The question here is at which biaxial strain in the (0001) plane the strain normal to the plane of Zn6SeS5 (P3m1) reaches -0.374 %, within 0.090 %. We answer it with PET-OMat-S calculations in UPET 0.3.1. Keep in mind that calculations can be run only at -1.5, -0.75, +0.75 and +1.5 %, so the answer has to be one of these settings.

The search begins at -0.75 %, with a result of 0.437 %.

The result so far is too high, and a crystal that is stretched in a plane usually gets thinner across it. On that basis the search continues with +0.75 %, which returns -0.423 %. The result lies within the tolerance, which completes the search after two runs.